Using SevenNet with SevenNet-0, we search for the biaxial strain in the (010) plane giving Cu2AuPd6Sn3 (Pmmm) a mean nearest-neighbour distance of 2.736 Å, within 0.003 Å. We can run at -2.25, -1.5, -0.75 and 0 % only.

The first run, at 0 %, gives 2.771 Å.

Next comes -1.5 %, chosen because stretching a crystal usually moves its atoms apart and the value so far is too high. This run gives 2.738 Å.

This lies within the tolerance of the target, so the search ends after two runs.